Which of 11 crystals of space group P-4m2 that contain phosphorus has a maximum zone-centre phonon frequency without LO shift of 413.9 cm⁻¹, within 7.0 cm⁻¹? To answer this, we run PBEsol calculations in VASP, one candidate at a time. We already know the mean atomic mass of all candidates, as the following table shows.

```
candidate   mean atomic mass (u)
AlIn3P4                       62
Al2SbP                        52
In2SbP                        96
B2SbP                         44
ZnPbP2                        84
Ga2SbP                        73
Al2Ga2As3P                    56
Al3AsP2                       36
ZnSnP2                        62
Al5GaP6                       33
Al6AsP5                       33
```

To choose the next candidate, I rely on earlier results for crystals of space group P-4m2 that contain phosphorus: those with a higher mean atomic mass mostly have a lower maximum zone-centre phonon frequency without LO shift.

1. The search opens with In2SbP, which gives 275.2 cm⁻¹.
2. With the result below the target, we turn to a lower mean atomic mass. The candidate Ga2SbP has a mean atomic mass of 73 u and gives 322.7 cm⁻¹.
3. This is below the target, so we pick a crystal with a lower mean atomic mass next: Al2Ga2As3P, with a mean atomic mass of 56 u. It gives 417.3 cm⁻¹.

The result falls within the tolerance, so this is the crystal the search is after.